### Picking one of the crystals of space group P2_13 by its density

The task is to pick out, from 11 crystals of space group P2_13, a crystal whose density is 10.21 g/cm³ within 0.20 g/cm³. Each candidate is calculated in turn with PET-OMAD-S, using UPET. The table below gives the known mean atomic mass of each candidate.

```
candidate  mean atomic mass (u)
BaPtGe                   135.01
GaRh                      86.32
PtSi                     111.58
FeSi                      41.97
CoSbS                     70.92
BeAu                     102.99
RhGe                      87.77
AlRu                      64.03
AlPd                      66.70
PtBiSe                   161.01
HfSO                      75.52
```

The choice was guided by earlier results for crystals of space group P2_13, where those with a higher mean atomic mass mostly had a higher density.

The first calculation, for PtSi, gave 12.67 g/cm³. Since the result is above the target, I moved to a lower mean atomic mass and took HfSO (75.52 u), which gave 8.42 g/cm³. A straight line through the last two results puts the target at a mean atomic mass of about 90.71 u. Of the candidates left, RhGe comes nearest, at 87.77 u, and it gave 10.29 g/cm³. That matches the target of 10.21 g/cm³ within the tolerance, so this is the crystal I was looking for. It took three runs to find it.